# Determination of the share of Sc replaced by Ga that sets the electronic permittivity of Sc2O3 (R-3c)

The task is to find the share of Sc replaced by Ga at which the electronic permittivity of Sc2O3 (R-3c) reaches 4.76, within 0.02. This is determined by calculations with PBEsol in VASP 6.6.1. Only the settings 0, 25, 50, 75 and 100 % can be run.

A first calculation at 50 % yields 4.67. The value is too low, and the direction of change is not yet known, so a second run is made at 25 %, giving 4.75. This is within the tolerance, and the search ends.